At what strain along [110] under uniaxial stress does the volume per atom of Mg2SeS (P4/mmm) reach 18.814 Å³ within 0.020 Å³? Runs with r2SCAN in VASP settle this. Calculations are available only at -1.5, -0.75, 0, +0.75 and +1.5 %, so the answer must be chosen from these settings.

The search begins at 0 % with a value of 18.967 Å³.

It is known that stretching a crystal usually gives it more volume. The present value is too high, so the search moves to -0.75 % and obtains 18.890 Å³.

From a linear estimate based on the last two runs, the target should lie near -1.49 %. The run at -1.5 %, the nearest available setting, gives 18.816 Å³.

The target of 18.814 Å³ is thereby reached within the tolerance, after three runs in total.